Among 9 sheets that contain bromine, which reaches an ionisation energy of 8.0 eV to within 0.1 eV? VASP calculations with HSE06, one candidate at a time, will tell. Before the property calculations, each structure was relaxed with rev-vdW-DF2.

Previous calculations provide the band gap for each candidate, shown in the table.

```
candidate	form	band gap (eV)
Sn2AsBr	2 layers	0.800
CrBr3	single layer	3.070
CdBr2	parallel, Br over Br	4.327
VBr3	2 layers	2.255
CoNiBr4	2 layers	2.688
GePbPBr	single layer	1.226
CrSBr	single layer	1.939
FeBr3	2 layers	2.094
MnZnBr4	single layer	3.729
```

Earlier results for sheets that contain bromine show that those with a larger band gap mostly have a higher ionisation energy. This guides the choice of candidates.

1. The first candidate is GePbPBr, with an ionisation energy of 5.5 eV.
2. Too low, so next comes a crystal with a larger band gap: CdBr2, at 4.327 eV. It gives 8.0 eV.

This is the crystal that was looked for. Total: two runs.